We look among 12 crystals of three elements for one with a mean nearest-neighbour distance of 2.223 Å, within 0.030 Å. Each candidate is calculated separately with PBE in Quantum ESPRESSO 7.5. The table lists the mean atomic mass of the candidates, which is known in advance.

```
candidate  structure  mean atomic mass (u)
KSrN        P4_2/mmc                  46.9
InAlN2            Cm                  42.5
SrAgN       P4_2/mmc                  69.8
Mg4CdTe5         R3m                  84.8
TiNb2N3        P-6m2                  45.9
MnAl3Ni4       Im-3m                  46.3
MgSiN2           R3m                  20.1
Ni3Si2Ge        Pmmn                  50.8
WPb2O5          Pnma                  84.8
Ta3Nb4Ru7       P4mm                 115.9
TiCoO3           R-3                  31.0
Sc4InN5         C2/m                  36.5
```

For crystals of three elements, earlier results suggest a simple rule: a higher mean atomic mass usually means a larger mean nearest-neighbour distance. We let this rule steer the search.

We start with InAlN2 and obtain 1.970 Å.

The result is below target, so SrAgN, with a higher mean atomic mass of 69.8 u, is next. It gives 2.278 Å.

The value exceeds the target. Next is KSrN, with a lower mean atomic mass, namely 46.9 u. The calculation gives 2.627 Å.

For KSrN the rule of thumb fails, since its result lies further from the target. Other factors besides the mean atomic mass matter, and the search continues. Since the value exceeds the target, the next candidate has a lower mean atomic mass. This is TiNb2N3 (45.9 u), which yields 2.200 Å.

That makes it the crystal we set out to find.